We have been determining, by calculation with WC in SIESTA 5.4.2, which biaxial strain in the (0001) plane gives ScIn3O6 (R3) a density of 6.406 g/cm³ to within 0.020 g/cm³. The set of settings we were able to run comprises -1.5, 0, +1.5 and +3 % and nothing else.

A first run at +1.5 % yielded 6.276 g/cm³. The value obtained so far was too low, and since stretching a crystal usually lowers its density, the search moved to -1.5 %, which gave 6.455 g/cm³. From a linear estimate based on the last two runs we expected the target at about -0.7 %, so we ran at 0 %, the closest setting available, and obtained 6.364 g/cm³. With the neighbouring settings -1.5 % and 0 % bracketing the target of 6.406 g/cm³ but neither result within the tolerance, the search concluded without success. Of the two, 0 % came nearest, at 6.364 g/cm³. Linear interpolation between them gives an estimate of about -0.7 %.